For LiTa2HO6 (R3), the pressure giving a minimum direct gap of 6.266 eV (within 0.005 eV) is determined by PBE0@PBE calculations in GPAW. The calculations use structures relaxed with PBE. Results can be obtained for 0, 5, 10 and 20 GPa, but not for intermediate or other settings.

A first run at 0 GPa gives 6.170 eV. With the value of the first run too low at the extreme setting, the search can proceed in one direction only. It continues with 10 GPa, giving 6.218 eV.

By linear estimate from the last two runs, the target lies at about 20.0 GPa. The run at 20 GPa, the nearest setting available, gives 6.266 eV. This lies within the tolerance, and the search is complete.